Task: find the pressure at which the lattice parameter b of Zr2TiPb3O9 (Cmmm) reaches 17.2886 Å, within 0.0200 Å. Calculations with PET-OMAD-S in UPET 0.3.1 answer this. Runs are possible only at 0, 3, 6 and 12 GPa.

A first calculation at 0 GPa yields 17.4063 Å. Pressure usually shortens the lattice parameters. As the value is too high, 3 GPa is the next setting to try. It gives 17.2958 Å. The result lies within the tolerance, and no further runs are needed.